The aim is the pressure that brings the Fermi velocity of InCu2Au (F-43m) to 13.176 ×10⁵ m/s within 0.020 ×10⁵ m/s. The calculations use PBE in FLEUR. Prior to these calculations, the structures were relaxed with PBEsol. Calculations are available only at 0, 4, 8, 12 and 16 GPa.

A first run at 8 GPa returns 13.090 ×10⁵ m/s. A single run leaves the direction open, and the value is below the target. We therefore calculate at 4 GPa as well and obtain 12.975 ×10⁵ m/s. The linear estimate from the last two runs places the target near 11.0 GPa. We run at 12 GPa, the closest available setting, and obtain 13.187 ×10⁵ m/s. This result lies within the tolerance, which ends the search after three runs.

The table below lists every run described above, in chronological order.

```
pressure (GPa)	mean Fermi velocity (×10⁵ m/s)
8	13.090
4	12.975
12	13.187
```